Screening crystals that contain arsenic for a target volume per atom

Target: a volume per atom of 32.6 Å³, within 0.6 Å³. Candidates: 15 crystals that contain arsenic. Method: SevenNet-0 in SevenNet, one candidate at a time. Candidates and their known mean atomic mass:

| candidate | mean atomic mass (u) |
|---|---|
| In2SbAs (P-4m2) | 107 |
| Li2AuAsTe4 (P-42m) | 100 |
| LaAs (zinc blende) | 107 |
| Ga6Sb2AsP3 (Pm) | 69 |
| AlGaIn2As2P2 (Pm) | 67 |
| GaIn2As3 (Cc) | 87 |
| ZrCoAs (P-42m) | 75 |
| GaAs (NiAs type) | 72 |
| Ga3InSb2AsP (Cm) | 84 |
| Al5InSbAs4P (Cm) | 59 |
| Al6AsP5 (R3) | 33 |
| Al2AsP (P-4m2) | 40 |
| Ga5Sb4As (Imm2) | 91 |
| GaIn2Sb2As (P3m1) | 103 |
| CaAlAsO (P6_3mc) | 39 |

In earlier results for crystals that contain arsenic, the mean atomic mass and the volume per atom mostly rise together. A higher mean atomic mass points to a larger volume per atom. This guides the search.

Candidate 1 is CaAlAsO, with a result of 19.2 Å³.

The result is below the target. Next is Ga5Sb4As, whose mean atomic mass is higher, at 91 u. It gives 28.7 Å³.

This falls short. The next candidate, In2SbAs, has a higher mean atomic mass of 107 u. Its result is 33.0 Å³.

This is the crystal the search looked for.